On the dependence of the density of LiAuSn2 (P-3m1) on strain along [0001] under uniaxial stress

At which strain along [0001] under uniaxial stress does the density of LiAuSn2 (P-3m1) reach 8.18 g/cm³, within 0.01 g/cm³? Calculations with r2SCAN in VASP are used to answer this. Calculations are available at -1.5, -1, -0.5 and 0 % and at no other settings.

The search opens with a run at 0 %, which gives 8.09 g/cm³.

The value so far is too low. Since stretching a crystal usually lowers its density, the next setting is -1 %, which gives 8.15 g/cm³.

A linear estimate from the last two results puts the target near -1.50 %. The closest setting that can be used is -1.5 %, where the result is 8.18 g/cm³.

With this result inside the tolerance, the search stops here, having taken three runs.